For Al3Ni (R-3m), the thickness of a film with (11-20) faces is sought at which the work function equals 4.220 eV to within 0.009 eV. The runs are done with vdW-DF-cx in SIESTA. Structures used here come from an earlier relaxation with PBEsol. The available settings are limited to 4.2, 5.6, 7 and 8.4 Å.

The run at 5.6 Å comes first and gives 4.124 eV. With the result too low and only one run so far, a second is made at 4.2 Å: 4.224 eV. The target of 4.220 eV is met within the tolerance, and the search is complete.